The target is an in-plane stress of −5.67 GPa for LaGaO3 (R-3c), with a tolerance of 0.60 GPa. The biaxial strain in the (0001) plane is varied between runs, each calculated with PBEsol in VASP 6.6.1. At settings other than -1.5, -0.75, +0.75 and +1.5 %, no runs could be done.

A first run is made at +1.5 %. It gives 5.33 GPa.

The current result is too high, and more stretching needs more tensile stress. This fixes the side on which the next setting is chosen. At −0.75 % the calculation gives −2.84 GPa.

A linear estimate from the last two results places the target near −1.53 %. The run is made at −1.5 %, the closest available setting, and yields −5.80 GPa.

Since this value satisfies the tolerance, the search terminates after three runs.